Calculations with PBE in GPAW locate the biaxial strain in the (0001) plane at which the strain normal to the plane of MnFe2 (CdI2 type) comes to -0.48 %, accepting a deviation of 0.10 %. We compute this quantity only at -1.5, -0.75, +0.75 and +1.5 %.

Starting at -0.75 %, we obtain a value of 0.52 %.

So far the value is too high. The known trend that a crystal that is stretched in a plane usually gets thinner across it points toward +1.5 %, and the run there produces -0.84 %.

A straight line through the last two runs reaches the target at about +0.90 %. The nearest available setting, +0.75 %, gives -0.44 %.

The value at +0.75 %, -0.44 %, satisfies the target, so we stop after three runs.

The following table collects every run in the order we carried it out.

```
strain (%)  normal strain (%)
-0.75                    0.52
1.5                     -0.84
0.75                    -0.44
```